Which of 11 crystals that contain scandium has a longitudinal speed of sound of 6.38 km/s, within 0.20 km/s? I calculate the longitudinal speed of sound with PBE in VASP 6.6.1, one candidate at a time.

For each candidate I already have the mean atomic mass, shown in the table below.

```
candidate     structure  mean atomic mass (u)
ScAlN2              R3m                  25.0
ScN         zinc blende                  29.5
Sc3HfN4           Pm-3m                  46.2
ScPdSb     half-Heusler                  91.0
Sc3AlSi           Pm-3m                  38.0
Sc2PI3           P4/mmm                  83.6
LuY2ScO6             R3                  49.4
ScRh3B            Pm-3m                  72.9
ScBi          rock salt                 127.0
ScAl2BiO6            R3                  40.4
Sc2InCuO4         P-6m2                  41.5
```

I choose the candidates using a trend from earlier results: among crystals that contain scandium, the longitudinal speed of sound is mostly lower where the mean atomic mass is higher.

For ScPdSb, the first candidate, I get a longitudinal speed of sound of 4.79 km/s. I need a higher value, so I go to a crystal with a lower mean atomic mass. For LuY2ScO6, with 49.4 u, I get 6.33 km/s. It matches the target of 6.38 km/s within the tolerance, so this is the crystal I was looking for.